### Screening crystals that contain gold by formation energy

The question is which of 15 crystals that contain gold has a formation energy of −0.38 eV/atom, within 0.05 eV/atom. We calculate the formation energy one candidate at a time with PBE in the unnamed plane-wave code. The table gives the mean atomic mass of each candidate, which is known in advance.

| candidate | mean atomic mass (u) |
|---|---|
| Al5Ga3Au4 (P-43m) | 94.33 |
| Cr2AuRuO4 (C2/m) | 58.25 |
| Ga3Au (Amm2) | 101.53 |
| InAu2Sb2 (I4/mmm) | 150.46 |
| Al5Au4Sn3 (P-42m) | 106.58 |
| Cr2FeAuO4 (C2/m) | 52.60 |
| AgAu3As4O12 (C2) | 59.52 |
| NiAu7 (Fm-3m) | 179.69 |
| Sc2Nb2AgAu (P1) | 96.76 |
| RbLi2Au3 (P-3m1) | 115.04 |
| Ba2AuPtAs2 (P-6m2) | 136.09 |
| TiAu2MoO6 (P4/mmm) | 63.38 |
| InAuO (Cmme) | 109.26 |
| InAg2AuO2 (P2_1/m) | 93.25 |
| CuAu3I4 (R-3m) | 145.26 |

Within crystals that contain gold, the formation energy is mostly higher when the mean atomic mass is higher, based on earlier results. We lean on that here.

1. We start with InAu2Sb2. Its formation energy is 0.05 eV/atom.
2. The result is above target, so a lower mean atomic mass is called for. RbLi2Au3 has 115.04 u and comes out at −0.38 eV/atom.

That matches the target of −0.38 eV/atom, and the search ends with this crystal.